## Screening of crystals that contain hafnium for a target band gap

Which of 10 crystals that contain hafnium has a band gap of 2.45 eV, within 0.20 eV, is examined here with PW91 in VASP, the band gap being calculated for one candidate at a time. Prior to these calculations, the structures were relaxed with PBE.

The table below lists the known mean atomic mass of each candidate.

| candidate | structure | mean atomic mass (u) |
|---|---|---|
| BaSrHf2O6 | Imm2 | 67.79 |
| ZrHfN2 | C2/m | 74.43 |
| Hf2SiSnO8 | P-1 | 52.65 |
| BaHfSiCl | R3m | 94.84 |
| Hf2Si3C5 | P3m1 | 50.13 |
| ZrHfO4 | I4_1/a | 55.62 |
| Zr3HfO8 | Pmm2 | 48.35 |
| Hf3Ti2N5 | Immm | 70.12 |
| HfWO5 | I4mm | 63.19 |
| HfTiSi2Ge2 | F222 | 71.30 |

Earlier results indicate that, within crystals that contain hafnium, the band gap mostly falls as the mean atomic mass rises: those with a higher mean atomic mass have a smaller band gap. The search was directed on this basis.

The search is begun with Hf3Ti2N5, giving 0.00 eV.

The result lies below the target. Accordingly, Hf2Si3C5, whose mean atomic mass of 50.13 u is lower, is calculated next and gives 1.03 eV.

This result is too low, so a crystal with a lower mean atomic mass is taken next: Zr3HfO8, with a mean atomic mass of 48.35 u. It gives 4.13 eV.

No further crystal was identified. From the results obtained so far and the rule used to guide the search, the desired crystal is expected to have a mean atomic mass between 48.35 u and 50.13 u, yet none of the remaining candidates falls in this interval. The closest value was found for Hf2Si3C5, at 1.03 eV.